At which pressure does the density of states near the Fermi level of GeSn5C4 (R3m) reach 0.180 states/eV per atom, within 0.002 states/eV per atom? Calculations with PBEsol in VASP are used to answer this question. Within this study, a crystal can be computed at 0, 2.5, 5 and 10 GPa only.

The search begins at 0 GPa, where the result is 0.314 states/eV per atom. With the extreme setting of the first run giving too high a result, every remaining candidate lay on a single side of it. Of these, 5 GPa was tried next, and the calculation returned 0.174 states/eV per atom. The target lies between the results at 0 GPa and 5 GPa, so the next run is at 2.5 GPa, between the two. It gives 0.180 states/eV per atom. The result falls within the tolerance, which concludes the search.

Taken together, the runs described above are set out in the table that follows, in chronological order.

| pressure (GPa) | DOS within 0.2 eV of the Fermi level (states/eV per atom) |
|---|---|
| 0 | 0.314 |
| 5 | 0.174 |
| 2.5 | 0.180 |